Dependence of the minimum direct gap of SiO2 (rutile) on biaxial strain in the (001) plane

Problem: find the biaxial strain in the (001) plane at which the minimum direct gap of SiO2 (rutile) reaches 8.014 eV within 0.020 eV. The minimum direct gap is calculated with PBE0@PBE in GPAW 26.7.0. Structures: relaxed with PBEsol prior to these calculations. The set of permitted settings is restricted to 0, +0.8, +1.6 and +2.4 %.

The first run, at +2.4 %, gives 7.887 eV. With +1.6 %, the next run gives 8.011 eV. This setting was chosen because the first run, made at the outermost available setting, gave a value below the target, which leaves settings on one side only. With this result the target of 8.014 eV is reached within the tolerance, and the search stops.